# Matching a target minimum direct gap within a set of crystals that contain titanium

Target: a minimum direct gap of 3.219 eV, within 0.080 eV, among 12 crystals that contain titanium. Each candidate is calculated in turn with PBE in CP2K.

Known formation energy of the candidates, from previous calculations:

| candidate | formation energy (eV/atom) |
|---|---|
| BaCaTi2O6 (R3m) | -3.086 |
| Hf3TiS8 (Pmm2) | -1.468 |
| TiGe3O8 (Immm) | -1.848 |
| TiO2 (P3_121) | -2.983 |
| Sc2TiSiO7 (Cm) | -3.212 |
| Mg2TiSiO6 (R3) | -2.763 |
| TiSiO4 (Pmn2_1) | -2.740 |
| Sc2TiGeO7 (Cmc2_1) | -2.688 |
| Sr2TiSnO6 (P4mm) | -2.594 |
| LiTi2AlO6 (Pmm2) | -2.722 |
| Ti2Sn3O10 (P-42_1m) | -2.030 |
| BaSrHfTiO6 (Pmm2) | -3.272 |

Earlier results for crystals that contain titanium show that those with a higher formation energy mostly have a smaller minimum direct gap. This was used to guide the choice. Hf3TiS8 is calculated first. Its minimum direct gap comes out as 1.123 eV. To bring the result up, Sc2TiGeO7 is calculated next, with a lower formation energy of -2.688 eV/atom. It gives 3.199 eV. This crystal matches the target, so the search is stopped. Total: two runs.